# Finding the strain along [11-20] under uniaxial stress that gives BaSr2Ti3O9 (P-3m1) a target volume per atom

We look for the strain along [11-20] under uniaxial stress at which BaSr2Ti3O9 (P-3m1) has a volume per atom of 12.70 Å³, within 0.01 Å³, and run SevenNet-0 calculations in SevenNet to find it. For this question, the data set offers runs at 0, +0.8, +1.6 and +2.4 % and nowhere else.

We start at 0 % and obtain 12.56 Å³. Because the value is too low and stretching a crystal usually gives it more volume, the search chooses +1.6 % next. That run returns 12.66 Å³. Drawing a straight line through the last two results, we expect the target at about +2.24 %. The run at +2.4 %, the nearest option, yields 12.72 Å³. No setting meets the target. The results at +1.6 % and +2.4 %, two neighbouring settings, bracket 12.70 Å³, but neither lies within the tolerance. The closest is +2.4 %, with 12.72 Å³, and a straight line between the two results reaches the target at about +2.13 %.